### HfTi2VO8 (Pmmm): finding the strain along [001] under uniaxial stress that gives a target volume per atom

We sought the strain along [001] under uniaxial stress at which the volume per atom of HfTi2VO8 (Pmmm) reaches 11.03 Å³, within 0.01 Å³. The volume per atom was calculated with MACE-MPA-0 in MACE 0.3.16. Only -2, -1, 0, +1 and +2 % are available as settings for the runs.

The first run, at 0 %, gives 11.15 Å³. The current result is too high. Because stretching a crystal usually gives it more volume, the search moved to -2 %, which gave 11.00 Å³. The results at -2 % and 0 % bracket the target. A run at -1 %, between them, gives 11.07 Å³. -2 % and -1 % are adjacent settings, and the target of 11.03 Å³ falls between their results. Neither result lies within the tolerance. The search therefore ends without a match. The nearest result is 11.00 Å³, from -2 %. By linear interpolation, the target would be reached near -1.6 %.